This protocol describes a search for the share of In replaced by Ga at which the volume per atom of In2SbAs (P-4m2) equals 26.522 Å³ within 0.300 Å³. All runs use PET-MAD-S 1.6 in UPET. Keep in mind that calculations are possible at 0, 25, 50, 75 and 100 % and at no other settings.

At 25 %, the first calculation gives 30.017 Å³.
The result lies above the target. Since one run gives no direction, we probe at 0 % and get 31.558 Å³.
The last two runs, joined by a straight line, point to roughly 82 %. At 75 %, the nearest setting available, the result is 27.149 Å³.
Right direction, not far enough. A run at 100 % gives 25.777 Å³.
Since 75 % and 100 % are adjacent settings and their results lie on opposite sides of the target of 26.522 Å³, the search cannot go further. Neither is close enough. Of the two, 75 % comes nearer, giving 27.149 Å³. Drawing a straight line between the two results, the target would lie at about 86 %.